At which biaxial strain in the (001) plane does the volume per atom of Co5Ni (P2/m) reach 10.92 Å³, to within 0.02 Å³? We answer this with CHGNet 0.3.0 calculations in the chgnet package. Runs are possible only at the following settings: -1.5, -0.75, 0, +0.75 and +1.5 %.

Starting at 0 %, we get 10.81 Å³. Because stretching a crystal usually gives it more volume, a value that is too low calls for +0.75 % next. This run gives 10.93 Å³. That is close enough to the target of 10.92 Å³, and the search stops.